# Reaching a wanted density in KLiI2O8 (R-3m): a scan of the pressure

For KLiI2O8 (R-3m), the pressure is varied until the density reaches 4.07 g/cm³ within 0.04 g/cm³, with each run calculated by PBEsol in VASP. The choice is limited to 0, 2.5, 5 and 7.5 GPa, because runs were possible only at these settings.

We start at 0 GPa, which gives 3.71 g/cm³.
Up to this point the value was too low. It is known that pressure raises the density, so the search moved to 2.5 GPa and obtained 4.08 g/cm³.
This meets the target within the tolerance, which ended the search.